### Adjustment of thickness of a film with (001) faces for a prescribed ionisation energy of Li2TiF6 (P4_2/mnm)

At which thickness of a film with (001) faces does the ionisation energy of Li2TiF6 (P4_2/mnm) reach 8.85 eV, within 0.01 eV? This is determined by calculations with r2SCAN+D3(BJ)-ATM in the unnamed code. No settings other than 4.5, 9.1, 13.6 and 18.1 Å were considered in the calculations.

A first run is made at 13.6 Å. It gives 8.80 eV. The result lies below the target. To find the direction, a second run is performed at 4.5 Å, which yields 8.89 eV.

The target lies between the results at 4.5 Å and 13.6 Å, so 9.1 Å, which lies between them, is taken next. It gives 8.85 eV. The deviation from the target is within the tolerance. The search was therefore closed.

The following table lists every run described above, in the order of execution.

```
thickness (Å)  ionisation energy (eV)
13.6                             8.80
4.5                              8.89
9.1                              8.85
```